The band gap of crystals that contain tellurium and the search for a given value

Using PBE0@PBE in GPAW, I calculated the band gap for one candidate at a time, to find which of 9 crystals that contain tellurium reaches 4.82 eV within 0.05 eV. The structures were not relaxed in these calculations but had been relaxed with r2SCAN before.

The table below lists the mean atomic mass of each candidate, which was known beforehand:

\begin{tabular}{lr}
\hline
candidate & mean atomic mass (u) \\
\hline
Ga2HgTe4 (I-4) & 121.5 \\
SrTe (rock salt) & 107.6 \\
KPTeH2O3 (Cm) & 31.0 \\
Ge3Te2Se (P-3m1) & 92.0 \\
CaMg3Te8 (R-3) & 94.5 \\
Mg2Cd2Te3Se (Fmm2) & 91.9 \\
Mg2Pb2Te3Se (Fmm2) & 115.6 \\
Mg3Zn2CdTe6 (P3m1) & 90.1 \\
MgPbTeSe (P3m1) & 109.5 \\
\hline
\end{tabular}

Among crystals that contain tellurium, a higher mean atomic mass has mostly gone together with a smaller band gap in earlier results, and this guided the search. Starting with SrTe, I obtained a band gap of 3.20 eV. Since this falls short of the target, I turned to a crystal with a lower mean atomic mass, namely Mg3Zn2CdTe6 (90.1 u), and obtained 2.65 eV. The value for Mg3Zn2CdTe6 departed from the target rather than approaching it. The mean atomic mass therefore cannot be all that matters, but the search continued. As the value was too low, I moved to KPTeH2O3, whose mean atomic mass of 31.0 u is lower. It gave 4.85 eV. The search can stop here, as this crystal matches the target value, 4.82 eV.